### Target net spin moment per atom among films with (001) faces

Using HSE06 in the unnamed code, I calculate the net spin moment per atom of 8 films with (001) faces one at a time until one gives 1.47 μB within 0.04 μB. The crystal structures had been relaxed with PBEsol before these calculations.

I list below the density of states near the Fermi level of each candidate, as known from earlier calculations.

```
candidate,crystal structure,film,DOS within 0.2 eV of the Fermi level (states/eV per atom)
TiNbCo(001),–,"10 Å, Nb at the surface",0.51
ZrTiCo(001),–,"10 Å, Zr at the surface",0.52
AlGa2Fe4(001),–,"10 Å, Ga at the surface",0.26
Al3Fe4(001),–,"10 Å, Al at the surface",0.28
Ti2Co(001),I4/mmm,9.5 Å,0.47
Gd10Y5Au3Te12(001),–,"9 Å, Gd at the surface",0.34
AlFe4Si2(001),–,"10 Å, Si at the surface",0.23
AlIn2Fe4(001),–,"10 Å, In at the surface",0.40
```

For films with (001) faces, a higher density of states near the Fermi level has mostly gone with a smaller net spin moment per atom in earlier results, and this guided my choice. I start with Ti2Co(001), whose net spin moment per atom comes out at 0.52 μB. The last result falls short, so I turn to Al3Fe4(001), whose density of states near the Fermi level of 0.28 states/eV per atom is lower. This gives 1.42 μB. Drawing a straight line through the last two results, I expect the target at a density of states near the Fermi level of about 0.27 states/eV per atom. AlGa2Fe4(001), with 0.26 states/eV per atom, is nearest and gives 1.46 μB. With this result, the search is complete. This is the crystal I was after.